The formation energy of crystals that contain molybdenum and selection of a candidate with the target value

Which of 10 crystals that contain molybdenum has a formation energy of -1.666 eV/atom, within 0.090 eV/atom, was determined by calculating the formation energy of the candidates one by one with PBEsol in VASP. The following table gives the known mean atomic mass for each candidate.

| candidate | structure | mean atomic mass (u) |
|---|---|---|
| MoPN3 | Amm2 | 33.79 |
| Li2VMoO4 | C2/m | 28.10 |
| ZrHfWMo3 | R3m | 123.57 |
| TiVMo6N8 | P-3m1 | 49.16 |
| Ti4MoN5 | C2/m | 35.75 |
| Hf2TiMoO8 | P-42m | 52.40 |
| Al6WMo | P4/mmm | 55.21 |
| WMo | I4_1/amd | 139.90 |
| ZrHf2MoN4 | P2/m | 75.02 |
| Co2NiMo2 | I4/mmm | 73.69 |

Earlier results for crystals that contain molybdenum show that those with a higher mean atomic mass mostly have a higher formation energy. This trend was used to guide the choice of candidates.

The search was started with Li2VMoO4, giving -2.136 eV/atom. A crystal with a higher mean atomic mass was required, since the result was too low. For TiVMo6N8, with 49.16 u, the calculation yielded -0.857 eV/atom. Fitting a straight line to the last two results pointed to a mean atomic mass of about 35.84 u. Next was Ti4MoN5, with 35.75 u, the nearest available. Result: -1.657 eV/atom. With this value, the crystal sought was found, and no further candidates were examined.